# Screening crystals that contain sulfur for a target minimum direct gap

Among 11 crystals that contain sulfur, one is wanted with a minimum direct gap of 1.38 eV, give or take 0.06 eV. The minimum direct gap comes from r2SCAN+rVV10 calculations in VASP, run for one candidate at a time. All calculations start from structures that had already been relaxed with PBEsol.

For every candidate, the mean atomic mass is known in advance. Here it is:

```
candidate          mean atomic mass (u)
CdZnS2 (P3m1)                     60.48
MgZnSeS (R3m)                     50.18
Au8SO3 (P-42m)                   137.98
Al2S3 (Cc)                        30.03
HfSnS4 (I-4)                      70.91
Mg2Pb3SeS4 (Imm2)                 87.74
Zn4TeSe2S (Pm)                    72.39
K2LiVS4 (Fddd)                    33.04
ZrSnS4 (I-4)                      56.36
Zn6Te3Se2S (Pm)                   80.42
Cd2HgS3 (I-4m2)                   86.93
```

For crystals that contain sulfur, earlier results point to a simple pattern: the mean atomic mass and the minimum direct gap tend to move in opposite directions. A higher mean atomic mass mostly means a smaller minimum direct gap, and the choice follows from that.

Starting with Au8SO3, the calculation gives 0.73 eV. Too low. Moving to a lower mean atomic mass, the next choice is Mg2Pb3SeS4 (87.74 u), which yields 1.39 eV. The result falls within the tolerance, so this crystal is the answer and no more candidates need checking.